Our goal is a Fermi velocity of 7.266 ×10⁵ m/s, within 0.200 ×10⁵ m/s, among 13 crystals that contain molybdenum. We compute the Fermi velocity of one candidate after another with revTPSS in VASP. The structures come from an earlier relaxation with PBE.

The table lists the mean atomic mass of each candidate, which we already know.

```
candidate        mean atomic mass (u)
WMo2 (Fmmm)                    125.25
TiMoN2 (P4/mmm)                 42.96
NbMoN2 (P-3m1)                  54.22
MoH (P4_2/mmc)                  48.48
TiMo2 (Fmmm)                    79.92
ScTaMo2 (P2/m)                 104.45
TiAlMo (P3m1)                   56.93
TaMo2 (Fmmm)                   124.28
NbMo2 (Fmmm)                    94.94
WMoN2 (P-3m1)                   76.95
TiMo (Cmmm)                     71.91
TaMoCN (P3m1)                   75.73
MoSiC2 (R3m)                    37.01
```

Earlier results on crystals that contain molybdenum point to a trend: where the mean atomic mass is higher, the Fermi velocity is mostly higher. This trend guides the choice.

We begin the search with TiMo and obtain 4.392 ×10⁵ m/s.

We need a higher value, so we choose WMo2, with a higher mean atomic mass of 125.25 u. Its result is 7.614 ×10⁵ m/s.

A straight line through the last two results puts the target at a mean atomic mass of about 119.49 u. Of the candidates left, TaMo2 comes nearest (124.28 u), and it gives 7.305 ×10⁵ m/s.

This crystal meets the requirement, and we end the search.